r2SCAN calculations in VASP 6.6.1 locate the biaxial strain in the (001) plane that gives LaTa2AlSe8 (C2) a band gap of 0.719 eV, within 0.010 eV. The crystal structures come from an earlier relaxation with PBE. We can run calculations only at 0, +1.5, +3 and +4.5 %.

Starting at +3 %, the result is 0.656 eV. The value falls short of the target. A single run gives no direction, so we try +1.5 % next and get 0.567 eV. The straight line through the two latest runs hits the target at about +4.1 %. We take +4.5 %, the nearest setting, and obtain 0.713 eV. This lies within the tolerance around the target of 0.719 eV, so the search stops after three runs.